Among 13 crystals of four elements, we look for one whose effective electron mass is 0.351 mₑ, allowing 0.020 mₑ. Each candidate's effective electron mass is calculated in turn using r2SCAN in GPAW 26.7.0.

We begin from the band gaps obtained in earlier calculations, shown for each candidate in the table that follows.

```json
[
  {"candidate": "Zn3CdSeS3", "structure": "Amm2", "band gap (eV)": 1.6},
  {"candidate": "ZrSi2GeO8", "structure": "Imm2", "band gap (eV)": 3.4},
  {"candidate": "AlGaIn2S6", "structure": "R3", "band gap (eV)": 1.4},
  {"candidate": "GaInCdTe4", "structure": "P222", "band gap (eV)": 1.0},
  {"candidate": "Ba2ZrPbO6", "structure": "Fm-3m", "band gap (eV)": 2.8},
  {"candidate": "BaSr2Hf3O9", "structure": "P-3m1", "band gap (eV)": 4.3},
  {"candidate": "ZrHfPb2O6", "structure": "Amm2", "band gap (eV)": 3.1},
  {"candidate": "Y2Sc2AlN5", "structure": "C2/m", "band gap (eV)": 0.7},
  {"candidate": "Mg4ZnSe2S3", "structure": "Imm2", "band gap (eV)": 3.2},
  {"candidate": "LaTaPb2O6", "structure": "Fm-3m", "band gap (eV)": 2.0},
  {"candidate": "BaSrHgP2", "structure": "Cmc2_1", "band gap (eV)": 0.7},
  {"candidate": "RbK3Sn2I12", "structure": "P1", "band gap (eV)": 1.1},
  {"candidate": "Rb2Al2As2O7", "structure": "Imm2", "band gap (eV)": 4.0}
]
```

Among crystals of four elements, a larger band gap has mostly gone together with a larger effective electron mass in earlier results. This trend, which we apply only within crystals of four elements, guides our choice.

1. The first candidate is LaTaPb2O6, whose effective electron mass comes out at 0.305 mₑ.
2. As this falls short, the next choice is ZrHfPb2O6, whose band gap of 3.1 eV is larger, and its result is 0.345 mₑ.

This crystal satisfies the target of 0.351 mₑ, which ends the search.